### Finding a target density among crystals that contain selenium

We looked for a crystal among 11 crystals that contain selenium whose density is 4.897 g/cm³, within 0.200 g/cm³, calculating one candidate at a time using PBE in the unnamed code. The candidates are listed below together with their mean atomic mass, which was already available.

```
candidate            mean atomic mass (u)
Ge2Se (R3m)                         74.74
Mn2RuSe4 (P6/mmm)                   75.26
PbSe (I4_1md)                      143.09
Zn3Se2 (R-3m)                       70.82
Zn2CdSe3 (P6_3mc)                   80.01
SnSe2 (P-3m1)                       92.22
WSe2 (P-1)                         113.93
ZnBe2Te2Se (P6/mmm)                 69.60
Ga2SeS2 (P4/mmm)                    56.51
WSe2 (P4/mmm)                      113.93
Ba2SeS (P4/mmm)                     96.42
```

The choice is guided by earlier results for crystals that contain selenium. In these, crystals with a higher mean atomic mass mostly also have a higher density. The search begins with Zn3Se2, which gives 6.058 g/cm³. That is too high, so a crystal with a lower mean atomic mass comes next: Ga2SeS2, with a mean atomic mass of 56.51 u. It gives 3.430 g/cm³. The last two results, joined by a straight line, suggest a mean atomic mass of about 64.50 u. The nearest candidate still available is ZnBe2Te2Se at 69.60 u. It gives 4.921 g/cm³. The search is finished: this is the crystal that was sought, found after three runs.